Target bulk modulus in crystals that contain boron

The question is which of 13 crystals that contain boron has a bulk modulus of 222.1 GPa, within 8.0 GPa. The bulk modulus is calculated with PBEsol in VASP, one candidate after the other.

Earlier calculations give the mean nearest-neighbour distance of every candidate. The values are listed below.

\begin{tabular}{lr}
\hline
candidate & mean nearest-neighbour distance (Å) \\
\hline
BP (rock salt) & 2.15 \\
B4AsN3 (P-43m) & 1.69 \\
Sc3PbB (Pm-3m) & 2.51 \\
MoB (I4\_1/amd) & 2.08 \\
BP (NiAs type) & 2.16 \\
AlBO3 (R-3c) & 1.49 \\
Ga2BAsP2 (I-4m2) & 2.22 \\
Ga3BN4 (P-43m) & 1.75 \\
GaInBAs3 (Imm2) & 2.33 \\
CuBTe2 (I-42d) & 2.35 \\
ScGaB2N4 (P-42m) & 1.73 \\
GaCu2BS4 (I-42m) & 2.07 \\
LaB6 (Pm-3m) & 1.85 \\
\hline
\end{tabular}

The search relies on a rule for crystals that contain boron. From earlier results, those with a larger mean nearest-neighbour distance mostly show a lower bulk modulus. First we calculate Sc3PbB. The bulk modulus is 84.9 GPa. Below the target, so we move to a smaller mean nearest-neighbour distance. GaCu2BS4 has 2.07 Å and gives 105.4 GPa. This is too low. So a crystal with a smaller mean nearest-neighbour distance is next: B4AsN3, with 1.69 Å. It gives 269.6 GPa. Above the target, so we move to a larger mean nearest-neighbour distance. LaB6 has 1.85 Å and gives 180.8 GPa. By a straight line through the last two points, the target lies at a mean nearest-neighbour distance near 1.78 Å. We pick Ga3BN4, with 1.75 Å. It gives 223.7 GPa. This crystal meets the target of 222.1 GPa. The search ends here.